The mean nearest-neighbour distance of 8 crystals of four elements is not yet known. One with 2.4020 Å, within 0.0400 Å, is wanted. They are calculated one at a time with GFN1-xTB in tblite.

The candidates and their known mean atomic mass are as follows:

```
candidate   structure  mean atomic mass (u)
In5AsP3N           Cm                 75.60
In4SbAsP2          P1                 89.74
HfTi4C2N3        Imm2                 43.60
Ti4VCrC4         C2/m                 34.24
AlB3AsN3           Cm                 22.04
GaB3AsN3         Pmm2                 27.39
AlGaIn2As4        R3m                 78.25
Si4Ge3SnC2         Cm                 47.30
```

Among crystals of four elements, those with a higher mean atomic mass mostly have a larger mean nearest-neighbour distance. Earlier results show this. The search uses it.

1. The first calculation, for AlGaIn2As4, gives 2.4936 Å.
2. The result lies above the target. Next is In5AsP3N, with a lower mean atomic mass of 75.60 u. It gives 2.4504 Å.
3. The value is too high. So the next pick is Si4Ge3SnC2, whose mean atomic mass is lower, at 47.30 u. It gives 2.1035 Å.

The expected range for the mean atomic mass is 47.30 u to 75.60 u. It follows from the results so far and the rule that guided the search. No untried candidate lies inside it. The closest result was In5AsP3N's, at 2.4504 Å. The search ends here.